Biaxial strain in the (001) plane and the mean nearest-neighbour distance of SrCu2Sb2 (P4/nmm)

In this example, runs with r2SCAN in VASP 6.6.1 are made at different settings of biaxial strain in the (001) plane until the mean nearest-neighbour distance of SrCu2Sb2 (P4/nmm) lies within 0.0003 Å of 2.7882 Å. The setting can take only the values -1, -0.5, 0, +0.5 and +1 %, and each run uses one of these.

Starting at 0 %, the calculation gives 2.7865 Å. The current value is too low, and stretching a crystal usually moves its atoms apart. Accordingly, +0.5 % is chosen next. It gives 2.7872 Å. A straight line through the last two runs reaches the target at about +1.21 %. The nearest available setting is +1 %, which gives 2.7880 Å. This agrees with the target of 2.7882 Å to within the tolerance, which ends the search after three runs.